For GeO2 (P3_121), the share of Ge replaced by Ti is to be found at which the volume per atom equals 18.949 Å³ to within 0.400 Å³. The question is answered by calculations with PBE, using ABINIT 10.8.3. No settings other than 0, 33.3, 66.7 and 100 % were considered in the calculations.

First, a run at 66.7 % is performed, giving 18.237 Å³. The value is too low. Since one run does not show which way to go, a second run is made at 0 %. It gives 14.368 Å³.

As the last step led away from the target, 100 % is tried instead, on the other side, giving 20.051 Å³. No setting met the tolerance. The target 18.949 Å³ lies between the results for the neighbouring settings 66.7 % and 100 %, but neither result falls within the tolerance. The closest result, 18.237 Å³, was obtained with 66.7 %. A linear interpolation between the two results reaches the target at about 80 %.